# Search over the pressure for a specified lattice parameter c in Cs4HfTiCl12 (R-3m)

Target: a lattice parameter c of 33.40 Å for Cs4HfTiCl12 (R-3m), within 0.20 Å. The setting varied is pressure, and each run is carried out with PBEsol in VASP. The permitted settings are fixed at 0, 2, 4 and 8 GPa, and no other values can be requested.

The first run, at 0 GPa, gives 35.51 Å.

Because pressure usually shortens the lattice parameters and the current value is too high, the workflow selects 4 GPa as the next setting. It returns 33.41 Å.

That is within the tolerance of the target value, and no further runs are needed.